The aim is to find the biaxial strain in the (0001) plane at which AlIn2SbAs2 (P3m1) has a volume per atom of 27.4 Å³ (tolerance 0.1 Å³). Calculations were run with PBEsol in VASP. The available settings are limited to -2.4, -1.6, -0.8 and 0 %.

Starting at 0 %, the value obtained is 28.4 Å³. The value so far is too high. Since stretching a crystal usually gives it more volume, the next run used -0.8 %, which gave 28.1 Å³. Drawing a straight line through the last two results puts the target near -2.67 %. At -2.4 %, the nearest setting available, the value is 27.4 Å³. This is within the tolerance of the target, so the search ends here.